## Volume per atom and the pressure of B (Pm-3m)

LDA calculations in the unnamed plane-wave code locate the volume per atom that gives B (Pm-3m) a pressure of -7.0 GPa, within 2.0 GPa. We can run calculations only at 5.954, 6.213, 6.471, 6.7, 6.989 and 7.248 Å³.

We start at 6.471 Å³ and obtain 0.0 GPa. The current result is too high, and a smaller volume means a higher pressure. The search therefore tries 6.7 Å³ next and obtains -7.4 GPa. This lies within the tolerance around the target of -7.0 GPa, so the search stops after two runs. Between the calculated points, the value reaches exactly -7.0 GPa at roughly 6.688 Å³.